**Finding the uniaxial strain along x that gives WC (P-6m2) the wanted pressure**

At what uniaxial strain along x does the pressure of WC (P-6m2) come to -3.8 GPa, to within 0.4 GPa? I looked for it with r2SCAN, run in the unnamed plane-wave code. Any run would have to use one of +0.5, +1, +1.5, +2, +2.5 and +3 %.

At +3 %, the first result is -10.5 GPa. The current value is too low. The relevant fact here is that stretching a crystal lowers the pressure in it. Following it, the next setting is +1.5 %. That run gives -5.5 GPa. Drawing a straight line through the last two points puts the target near +0.99 %. The nearest setting I can use is +1 %. It gives -3.7 GPa. This one is within the tolerance. The search is finished.

Below are all the runs I just described, in the order they were made.

```
strain (%)  pressure (GPa)
3                    -10.5
1.5                   -5.5
1                     -3.7
```